The question to be answered is at which biaxial strain in the (001) plane the volume per atom of GeO2 (rutile) reaches 9.44 Å³, within 0.01 Å³. It is answered by calculations with PET-MAD-S 1.6 in UPET. It is assumed that runs are possible at -1, -0.5, 0, +0.5 and +1 % and at no other settings.

A starting value of 9.31 Å³ is obtained at 0 %.

The next setting is fixed by the observation that stretching a crystal usually gives it more volume. As the present value is too low, the run is made at +1 %. It gives 9.44 Å³.

Since this lies within the tolerance, no further run is needed.